# Finding the biaxial strain in the (010) plane at which Si5GeN8 (Pm) reaches a target density

For Si5GeN8 (Pm), we look for the biaxial strain in the (010) plane that brings the density to 3.774 g/cm³, allowing a deviation of 0.009 g/cm³, and we do so by running r2SCAN calculations in VASP 6.6.1. In answering this, we are restricted to the settings at which a run can be made, namely -3, -2, -1 and 0 %.

The search opens with a run at 0 %, which gives 3.603 g/cm³. So far the result is too low. Physics tells us that stretching a crystal usually lowers its density, and following that hint we move to -2 %, where the value comes out at 3.718 g/cm³. By a linear estimate from the last two runs, the target should lie at about -3.0 %. The run at -3 %, the nearest setting available, gives 3.775 g/cm³. That falls within the tolerance, so no further runs are needed, and the search is complete after three runs.